For HfN (rock salt), which share of N replaced by C gives a density of 12.6 g/cm³ within 0.1 g/cm³? Calculations with PBE in GPAW 26.7.0 answer this. The calculations cover 0, 25, 50, 75 and 100 %. No other settings are available.

First run, at 25 %: 13.3 g/cm³.
Too high, and one point cannot show the trend. Second run at 75 %: 12.8 g/cm³.
A straight line through the last two runs reaches the target at about 95 %. The nearest available setting is 100 %. It gives 12.5 g/cm³.
The target was 12.6 g/cm³. This result is within the tolerance, so the search stops.